To find a crystal with an electron affinity of 2.839 eV (tolerance 0.090 eV) among 13 films with (110) faces, we calculated candidates individually with LDA in GPAW. Each structure had been relaxed with r2SCAN before the present calculations. Below, the candidates are listed together with their band gap, taken from earlier calculations.

```
candidate      crystal structure                     film  band gap (eV)
ZnSe(110)            zinc blende                    8.0 Å          1.758
TiCoBi(110)         half-Heusler                   10.5 Å          0.207
HfO2(110)               I4_1/amd                    8.4 Å          3.786
TiRhAs(110)         half-Heusler                    4.1 Å          0.237
SnPbTe2(110)              P4/mmm                    9.6 Å          0.337
YPO4(110)               I4_1/amd                   12.2 Å          4.745
Al3SbAs2(110)                  –  12 Å, Sb at the surface          0.488
ZnO(110)             zinc blende                    8.0 Å          1.200
SiGe(110)            zinc blende         21.8 Å, H-capped          0.759
TiO2(110)                 rutile                   13.0 Å          2.017
RbBr(110)              rock salt                    7.4 Å          3.357
SiO2(110)                 rutile                    5.9 Å          4.226
AlPO4(110)                C222_1                   10.2 Å          5.160
```

Among films with (110) faces, a larger band gap has mostly gone with a smaller electron affinity in earlier results. The search was guided by this relation.

1. With TiCoBi(110) as the first candidate, the electron affinity is 4.248 eV.
2. With the value above the target, we turned to HfO2(110), whose band gap is larger at 3.786 eV, giving 2.856 eV.

This crystal is therefore the one sought, and the search ended after two runs.